**Searching crystals that contain tantalum for a target maximum zone-centre phonon frequency without LO shift**

Which of 14 crystals that contain tantalum has a maximum zone-centre phonon frequency without LO shift of 828.2 cm⁻¹, within 20.0 cm⁻¹? We calculated the maximum zone-centre phonon frequency without LO shift with PET-OMat-S in UPET, one candidate at a time. The mean atomic mass of each candidate is known and given in the table.

```json
[
  {"candidate": "ZrTa7Si8", "structure": "Amm2", "mean atomic mass (u)": 99},
  {"candidate": "TaRu2W", "structure": "Pmmm", "mean atomic mass (u)": 142},
  {"candidate": "Ca2TaFeO6", "structure": "P4/mmm", "mean atomic mass (u)": 41},
  {"candidate": "Ta2W2CN3", "structure": "Imm2", "mean atomic mass (u)": 98},
  {"candidate": "Ta2AlCu", "structure": "Pmmm", "mean atomic mass (u)": 113},
  {"candidate": "TiTaRhRu", "structure": "P4mm", "mean atomic mass (u)": 108},
  {"candidate": "Ta3Mo3C4", "structure": "P3m1", "mean atomic mass (u)": 88},
  {"candidate": "TaNbMo6", "structure": "P4/mmm", "mean atomic mass (u)": 106},
  {"candidate": "TaCuBr2F", "structure": "Pmmm", "mean atomic mass (u)": 85},
  {"candidate": "LaTaO4", "structure": "P2/c", "mean atomic mass (u)": 64},
  {"candidate": "ScTaPb2O6", "structure": "C2/m", "mean atomic mass (u)": 74},
  {"candidate": "Ta2SiGe", "structure": "Pmmm", "mean atomic mass (u)": 116},
  {"candidate": "Ta2NbN3", "structure": "P-3m1", "mean atomic mass (u)": 83},
  {"candidate": "TaSi4C5", "structure": "Cm", "mean atomic mass (u)": 35}
]
```

Earlier results for crystals that contain tantalum show that those with a higher mean atomic mass mostly have a lower maximum zone-centre phonon frequency without LO shift. We used this to guide the choice.

1. The first calculation, for TiTaRhRu, gives 276.6 cm⁻¹.
2. The result falls short of the target. TaSi4C5, with its lower mean atomic mass of 35 u, gives 837.8 cm⁻¹.

This is the crystal that was sought.